Finding the pressure at which GaAlN2 (Pmn2_1) reaches a set band gap

This search finds the pressure that gives GaAlN2 (Pmn2_1) a band gap of 2.81 eV, within 0.02 eV. Each run is a PBE calculation in CP2K. Only the settings 0, 2, 4 and 6 GPa can be computed.

Run one, at 6 GPa: 2.93 eV.

An extreme setting was tried first and returned a value above the target. The search continues on the one side left, with 2 GPa, which gives 2.78 eV.

The target sits between the runs at 2 GPa and 6 GPa. The run at 4 GPa in between gives 2.86 eV.

No available setting reaches 2.81 eV within tolerance. The target lies between the results for 2 GPa and 4 GPa, and 2 GPa is the closer, at 2.78 eV. A linear estimate places the target at about 2.8 GPa.